The aim is to find the share of Ni replaced by Pd at which the transverse speed of sound of Ni (fcc) reaches 3.1 km/s, within 0.1 km/s. This is determined by a series of PBEsol calculations in the unnamed code. Within this study, a crystal can be evaluated at 0, 25, 50, 75 and 100 % only.

Starting at 50 %, one obtains 2.8 km/s.

The value is too low. Since one run alone does not indicate the direction, a further calculation is performed at 25 %. It yields 3.1 km/s. This value satisfies the tolerance, and the search therefore ends.